# The volume per atom of Zn3Cd3Te5S (Cm) as a function of biaxial strain in the (001) plane: locating a target value

We want to find the biaxial strain in the (001) plane at which Zn3Cd3Te5S (Cm) has a volume per atom of 28.84 Å³, to within 0.03 Å³. The calculations are done with Stillinger-Weber in LAMMPS. Keep in mind that calculations are possible at -1.5, -1, -0.5 and 0 % and at no other settings.

We start at -0.5 % and obtain 29.21 Å³. Known from physics: stretching a crystal usually gives it more volume. With the current value too high, the search moves to -1.5 % and obtains 28.85 Å³. This lies within the tolerance around the target of 28.84 Å³, so the search ends after two runs.